**Determination of the pressure that yields a prescribed lattice parameter c in Si3GeO8 (P-4m2)**

Calculations with PBE in VASP 6.6.1 are used to find the pressure for which Si3GeO8 (P-4m2) attains a lattice parameter c of 7.62 Å, to within 0.01 Å. The settings considered here are restricted to 0, 3, 6 and 9 GPa.

The search is begun at 3 GPa, where 7.57 Å is found. It is known that pressure usually shortens the lattice parameters. With the current value too low, the calculation was therefore repeated at 0 GPa, which yielded 7.62 Å. With this value, the target of 7.62 Å is met within the tolerance, so the search was ended after two runs.